# Choosing the share of C replaced by B for a target lattice parameter a in C (R-3m)

The task is to find the share of C replaced by B at which the lattice parameter a of C (R-3m) reaches 2.509 Å, within 0.001 Å. We answer this with optB88-vdW calculations in SIESTA. You can pick from 0, 2, 3.12 and 6.25 %, and no other settings are possible for the runs.

We start at 3.12 % and get 2.514 Å. Too high so far. To see which way the value moves, we try 2 % and get 2.509 Å. This is within the tolerance of the target, so the search stops here.